# Which of the crystals that contain aluminium has the wanted band gap

Here is how I searched 12 crystals that contain aluminium for a band gap of 1.19 eV, within 0.10 eV. The runs used PBEsol in ABINIT, one candidate at a time. All crystal structures come from an earlier relaxation with PBE. The table lists the mean atomic mass of each candidate. These values were known beforehand.

```json
[
  {"candidate": "TaAl3 (Cu3Au type)", "mean atomic mass (u)": 65},
  {"candidate": "Al3AsP2 (Pmn2_1)", "mean atomic mass (u)": 36},
  {"candidate": "InAlN2 (Cm)", "mean atomic mass (u)": 42},
  {"candidate": "Al2CO (P-6m2)", "mean atomic mass (u)": 20},
  {"candidate": "Ti3Ta3Al2C4 (P-3m1)", "mean atomic mass (u)": 66},
  {"candidate": "Be2AlN2Cl (P-6m2)", "mean atomic mass (u)": 18},
  {"candidate": "AlGaInN3 (P3m1)", "mean atomic mass (u)": 42},
  {"candidate": "AlGa2InSb4 (R3m)", "mean atomic mass (u)": 96},
  {"candidate": "Al3GaO6 (Cm)", "mean atomic mass (u)": 25},
  {"candidate": "Al2Ga3BN6 (P3m1)", "mean atomic mass (u)": 30},
  {"candidate": "Al2O3 (R-3c)", "mean atomic mass (u)": 20},
  {"candidate": "Ta5Al2C3 (R-3m)", "mean atomic mass (u)": 99}
]
```

Among crystals that contain aluminium, a higher mean atomic mass mostly goes with a smaller band gap. That guides the choice here.

I started with Ta5Al2C3, which gave 0.00 eV.

Too low. Next was Ti3Ta3Al2C4, with a lower mean atomic mass of 66 u. The result was 0.00 eV.

The value was too low, so the next candidate needed a lower mean atomic mass. InAlN2 has 42 u. Its result was 1.08 eV.

The result was below the target. So I went to a lower mean atomic mass and chose Al3AsP2 (36 u). That gave 1.19 eV.

This one fits, so I stopped here.